The question was at which pressure the maximum zone-centre phonon frequency without LO shift of Si3N4 (Fd-3m) would come to 980 cm⁻¹, with a tolerance of 1 cm⁻¹. Calculations with PBEsol in VASP 6.6.1 were used to answer it. The available settings were 0, 1.5, 3, 4.5 and 6 GPa, and no runs were made at other values.

Starting at 0 GPa, the calculation returned 953 cm⁻¹. The first result, obtained at the end of the available range, was too low. Only one direction was left to search, and 1.5 GPa was tried next. It gave 960 cm⁻¹. A linear estimate from the last two runs put the target at about 5.8 GPa, so we ran at 6 GPa, the closest setting available. It gave 979 cm⁻¹. This was close enough to the target, and we stopped the search at that point.